Suppose we need the mean nearest-neighbour distance of LaS (rock salt) to be 3.03 Å, within 0.01 Å. Calculations with PBE in Quantum ESPRESSO 7.5 tell us which share of S replaced by P achieves this. Calculations are available only at the following settings: 0, 25, 50, 75 and 100 %.

Starting at 0 %, the result is 2.94 Å. The opening run was placed at the edge of the range of settings. Its result fell short of the target, which leaves only the settings on one side to explore. Moving to 50 % gives 2.98 Å. Since the last step helped but fell short, we take a further step to 100 %, which gives 3.03 Å. This is within the tolerance, so the search ends here after three runs.